Biaxial strain in the (010) plane and the volume per atom of TaWN2 (Pmm2)

The aim is to find the biaxial strain in the (010) plane at which TaWN2 (Pmm2) has a volume per atom of 10.266 Å³ within 0.008 Å³, using MACE-MPA-0 calculations in MACE. Runs are available only at -0.5, 0, +0.5 and +1 %.

The first run, at 0 %, gives 10.318 Å³. The result so far is too high. Since stretching a crystal usually gives it more volume, the next run uses -0.5 %, which gives 10.265 Å³.

This is within the tolerance, and the search ends. Linear interpolation between the runs places the exact value of 10.266 Å³ at about -0.491 %.